### Finding the pressure that gives Sr2ZrTiO6 (P4/mmm) the wanted band gap

This entry tracks the search for the pressure that brings the band gap of Sr2ZrTiO6 (P4/mmm) to 2.37 eV, within 0.01 eV, using PBE calculations in VASP 6.6.1. Keep in mind that results exist only at 0, 1.5, 3 and 6 GPa.

Starting at 0 GPa, we get 2.32 eV. At the end of the range, the first run gave a value that is too low. That leaves settings on one side only. Next is 3 GPa, which gives 2.36 eV. This is close enough to the target of 2.37 eV, and the search ends after two runs.